Among 11 crystals of space group R-3m that contain tungsten, one with a mean nearest-neighbour distance of 2.783 Å to within 0.030 Å is sought. Each candidate in turn is calculated with MACE-MPA-0 in MACE. The candidates and their known mean atomic masses are as follows.

```
candidate  mean atomic mass (u)
Hf4WSi5                     104
W4C3                        110
TaW                         182
VW                          117
Hf4WC5                       96
Zr4WC5                       61
HfW                         181
AlW3                        145
Ta4WC5                       97
W4Mo                        166
Ti4WC5                       44
```

Earlier results for crystals of space group R-3m that contain tungsten show that those with a higher mean atomic mass mostly have a larger mean nearest-neighbour distance. This relation guides the choice among the candidates.

1. W4C3 is taken first, with a result of 2.135 Å.
2. This is too low, so a crystal with a higher mean atomic mass comes next: TaW, with a mean atomic mass of 182 u. It gives 2.794 Å.

This crystal is therefore the one sought, and the search ends.